Which of these 13 crystals that contain tungsten reaches a density of 10.84 g/cm³, within 0.50 g/cm³? We find out by running PBEsol in VASP on one candidate after another.

The table below gives the mean atomic mass of each candidate, which is known beforehand.

```
candidate            mean atomic mass (u)
WTeS6 (P4/mmm)                       63.0
Ni8WMo (P4/m)                        74.9
HfW2GeO8 (P4/mmm)                    62.2
KNaWCl6 (F-43m)                      51.0
TaW3 (P4/mmm)                       183.1
WMoSi3Ge (Pm)                        72.8
Al2W (antifluorite)                  79.3
VW2Si6 (C2/m)                        65.2
NiWMo2 (Cmm2)                       108.6
TiWO4 (P-42_1m)                      49.3
WTeO6 (P4/mbm)                       50.9
W2Si3Ge (P2/m)                       87.4
Co4Ir2WMo (Amm2)                    112.5
```

Earlier results give a guide for crystals that contain tungsten: when the mean atomic mass is higher, the density is mostly higher as well. We begin with HfW2GeO8, which gives 10.24 g/cm³. Too low, so we move to a higher mean atomic mass and try VW2Si6 (65.2 u), which gives 8.27 g/cm³. VW2Si6 does not follow the rule of thumb, as its result lies further from the target. So the mean atomic mass alone does not settle it, and we continue. Since the result is below the target, we pick Al2W, with a higher mean atomic mass of 79.3 u. Result: 7.12 g/cm³. The result for Al2W moved away from the target, against the rule of thumb, so the mean atomic mass is not all that counts. We carry on with the search. Since the result is below the target, we pick Co4Ir2WMo, with a higher mean atomic mass of 112.5 u. Result: 15.12 g/cm³. A linear estimate from the last two results points to a mean atomic mass of roughly 94.7 u. The closest remaining candidate is W2Si3Ge, at 87.4 u, which gives 10.55 g/cm³. That matches 10.84 g/cm³ within the tolerance, so this crystal is our answer.